## Dependence of the lattice parameter a of BN (P-6m2) on share of N replaced by C

Calculations with r2SCAN+rVV10 in VASP 6.6.1 are used to find the share of N replaced by C at which the lattice parameter a of BN (P-6m2) is 2.502 Å, within 0.001 Å. Within the present scheme, calculations are possible exclusively at 0, 4.17, 7.14 and 12.5 %.

The initial run is made at 7.14 % and yields 2.516 Å. The first result lies above the target, but the direction in which to proceed cannot be inferred from one run. At 4.17 %, the value is 2.510 Å. Linear estimation from the last two results places the target near 0.2 %. The closest setting available is 0 %, where the value is 2.502 Å. With this result inside the tolerance, the search ends.